The question considered here is which pressure brings the minimum direct gap of RbLiTa2O6 (R32) to 2.520 eV, to within 0.010 eV. It is answered by calculations in GPAW 26.7.0 with PBE. Structural relaxation had been carried out beforehand with PBEsol, and the resulting structures were used without further change. Runs were possible at 0, 5, 10 and 20 GPa only, and the discussion below is confined to these settings.

As a starting point, the calculation at 0 GPa gives 2.388 eV.

The value obtained at the extreme setting used first is too low. This leaves only the settings on one side to be examined, beginning with 5 GPa, for which the calculation gives 2.518 eV.

The deviation from the target is within the tolerance. The search is accordingly complete after two runs.